MgF2 (rutile) with the pressure varied to match a required minimum direct gap

Task: find the pressure that gave MgF2 (rutile) a minimum direct gap of 8.65 eV, to within 0.03 eV. The calculations were done with r2SCAN in VASP. Runs could be carried out only at 0, 2.5, 5, 7.5 and 10 GPa, so the search was restricted to these settings.

A first run was made at 0 GPa. It gave 8.11 eV.
With the first run at the end of the available range and its result too low, every remaining candidate lay on one side. We took 2.5 GPa next and obtained 8.26 eV.
The linear estimate from the last two runs was about 9.0 GPa. The closest setting available was 10 GPa, and it gave 8.67 eV.
This fell within the tolerance, so the search was complete after three runs.